**Searching crystals that contain lithium for a target effective electron mass**

Among 13 crystals that contain lithium, we look for one with an effective electron mass of 0.21 mₑ, within 0.03 mₑ. Each candidate is calculated in turn with LDA in GPAW 26.7.0. The table lists the minimum direct gap of every candidate, taken from earlier calculations.

| candidate | structure | minimum direct gap (eV) |
|---|---|---|
| Li5CuCl6 | C2/m | 2.91 |
| Li4BrN | R-3m | 2.01 |
| LiYTe2 | R-3m | 1.89 |
| BaLiBi | P-6m2 | 0.32 |
| LiF | rock salt | 9.29 |
| Li4NCl | R-3m | 2.03 |
| NaLiS | P4/nmm | 3.19 |
| Li2In2Se3S | C2 | 1.63 |
| NaLi5Cl6 | C2/m | 6.16 |
| Li2PCl5 | I4/m | 0.53 |
| Li2TeO3 | Cc | 3.05 |
| LiScO2 | P4_12_12 | 4.33 |
| Li2PtH4 | I4/mmm | 2.20 |

Earlier results for crystals that contain lithium show that those with a larger minimum direct gap mostly have a larger effective electron mass. This guides the choice among the candidates.

The first candidate is Li5CuCl6, with an effective electron mass of 0.51 mₑ. To lower the result, we choose BaLiBi, whose minimum direct gap of 0.32 eV is smaller. The calculation gives 0.07 mₑ. Based on a straight line through the last two values, the target lies at a minimum direct gap of approximately 1.14 eV. The closest candidate not yet calculated is Li2In2Se3S, at 1.63 eV, and its result is 0.21 mₑ. The search stops here, since this crystal meets the requirement. It took three runs.